This section describes a search for the thickness of a film with (110) faces at which the calculated mean nearest-neighbour distance of SrAg2 (Imma) equals 2.9571 Å within 0.0010 Å. All runs used PBE as implemented in VASP 6.6.1. Runs are available at 4.1, 6.2, 8.2 and 10.3 Å and at no other settings.

The first run, at 8.2 Å, gives 2.9596 Å. This is too high, and since a single run does not indicate which direction to take, a second run was performed at 4.1 Å. It gives 2.9253 Å.

The results at 4.1 Å and 8.2 Å enclose the target. A run at the intermediate setting 6.2 Å gives 2.9568 Å. This meets the target within the tolerance, and the search is therefore complete.